The aim is to find the share of Ge replaced by Si at which Ge2N2O (Cmc2_1) has a density of 4.130 g/cm³ to within 0.080 g/cm³, using PBEsol in CP2K. We can carry out calculations at 0, 25, 50, 75 and 100 %, and at no other settings.

The first run, at 0 %, gives 4.438 g/cm³. Starting from an extreme setting gave a value above the target. That leaves only the settings on one side, and 50 % comes next, at 3.686 g/cm³. Drawing a straight line through the last two results suggests about 20 %. The nearest setting we can use is 25 %, giving 4.083 g/cm³. Close enough to 4.130 g/cm³, so the search is complete.

All runs are collected in the following table, in the order in which they were performed.

```
share replaced (%)  density (g/cm³)
0                             4.438
50                            3.686
25                            4.083
```